The question is which of 8 point defects in crystals that contain arsenic has a change in volume per atom of 4.25 %, within 0.20 %. The change in volume per atom is calculated with AM05 in SIESTA 5.4.2, one candidate after the other. The table lists the distance to the site's neighbours of each candidate from earlier calculations.

```
candidate   crystal structure                      defect  mean distance to neighbours (Å)
Li4Zn4As3P              P-43m  In-doped, cell of 24 atoms                            2.679
Ba3AsN                  Pm-3m                    12.5% Te                            3.918
ScAl2InAs4               P3m1                      25% Hg                            2.609
BaRh2As2               I4/mmm                      25% Ru                            2.421
CdAs2                  I4_122                      25% Bi                            2.878
In5Sb4As                  R3m                      25% Te                            2.950
BaFe2As2               I4/mmm                      10% Co                            2.318
Ga2AsP                    R3m                    12.5% Si                            2.386
```

For point defects in crystals that contain arsenic, earlier results link the two properties. Those with a larger distance to the site's neighbours mostly have a larger change in volume per atom. The next candidate is chosen on this basis.

We start with Ga2AsP with 12.5% Si. It gives 0.49 %.

This is too low. So a crystal with a larger distance to the site's neighbours is next: CdAs2 with 25% Bi, with 2.878 Å. It gives 5.56 %.

A linear estimate from the last two results gives a distance to the site's neighbours of about 2.751 Å. The closest remaining candidate is In-doped Li4Zn4As3P, at 2.679 Å. The result is 4.28 %.

The search is complete. This is the crystal it was looking for.